Here is a search problem. Which of these 8 crystals that contain hafnium has a maximum zone-centre phonon frequency without LO shift of 801 cm⁻¹ to within 20 cm⁻¹? We answer it with VASP at the PBEsol level, one candidate after another.

Earlier calculations give the mean nearest-neighbour distance for each candidate, as listed here.

| candidate | mean nearest-neighbour distance (Å) |
|---|---|
| HfSn3O8 (I-42m) | 2.02 |
| HfWB (P3m1) | 2.23 |
| HfGeS (P4/nmm) | 2.62 |
| Hf2NiRu (P4/mmm) | 2.74 |
| Mg4HfSiO8 (F-43m) | 1.87 |
| HfTaC2 (P4/mmm) | 2.25 |
| HfTiN2 (R3m) | 2.01 |
| HfZnAl2N4 (Pm) | 1.92 |

For crystals that contain hafnium, earlier results show the mean nearest-neighbour distance and the maximum zone-centre phonon frequency without LO shift mostly moving in opposite directions, so a larger mean nearest-neighbour distance suggests a lower maximum zone-centre phonon frequency without LO shift. That guides our choice. We start with HfTaC2, which gives 647 cm⁻¹. Since the result is too low, HfSn3O8 comes next. Its mean nearest-neighbour distance of 2.02 Å is smaller. The calculation gives 714 cm⁻¹. Being below the target, the result points to a smaller mean nearest-neighbour distance. For Mg4HfSiO8 (mean nearest-neighbour distance 1.87 Å), the calculation gave 840 cm⁻¹. From the last two results, a straight line points to a mean nearest-neighbour distance of about 1.92 Å. Among those left, HfZnAl2N4 is closest with 1.92 Å. The calculation gives 760 cm⁻¹. The search ends without finding a suitable crystal. By our rule and the values computed so far, the mean nearest-neighbour distance should lie between 1.87 Å and 1.92 Å, yet none of the remaining candidates falls there. The closest result was for Mg4HfSiO8, which gave 840 cm⁻¹.